Selection of a crystal from crystals that contain oxygen by its maximum zone-centre phonon frequency without LO shift

Which of 14 crystals that contain oxygen has a maximum zone-centre phonon frequency without LO shift of 661 cm⁻¹, within 10 cm⁻¹? The maximum zone-centre phonon frequency without LO shift is calculated for one candidate at a time, with PBEsol in the unnamed plane-wave code. Earlier calculations provide the mean nearest-neighbour distance of every candidate. The values are shown below.

```
candidate	structure	mean nearest-neighbour distance (Å)
MgZnSn2O6	R3	2.0354
LaScO3	Pnma	2.1439
YScV2O8	I-4	1.8145
Sr3Ta2O8	R-3m	1.9833
Li12Ga4SO11	Amm2	1.9054
HfGe2SnO8	I-4	1.8386
NbSn2BiO6	Amm2	2.0340
BiSbO4	P-4m2	2.1730
Sr2TiSnO6	Fm-3m	2.1237
ScInO3	R3c	2.0709
HgO	R3m	2.2171
ZrTiPb2O6	P4/mcc	2.1171
LaIn2SbO6	R32	2.1682
SnC2O6	C222	1.4393
```

Earlier results for crystals that contain oxygen show that those with a larger mean nearest-neighbour distance mostly have a lower maximum zone-centre phonon frequency without LO shift. This was used to guide the choice of candidates.

1. For the first candidate, NbSn2BiO6, a value of 780 cm⁻¹ is found.
2. Since the value is too high, a candidate with a larger mean nearest-neighbour distance is chosen. LaIn2SbO6 (2.1682 Å) gives 617 cm⁻¹.
3. A straight line through the last two results puts the target at a mean nearest-neighbour distance of about 2.1320 Å. Of the remaining candidates, Sr2TiSnO6 comes closest (2.1237 Å), and it gives 824 cm⁻¹.
4. The last value lies above the target. Moving to a larger mean nearest-neighbour distance, LaScO3 (2.1439 Å) is calculated, and 660 cm⁻¹ is obtained.

The target 661 cm⁻¹ is thereby met, so this crystal was taken as the one looked for.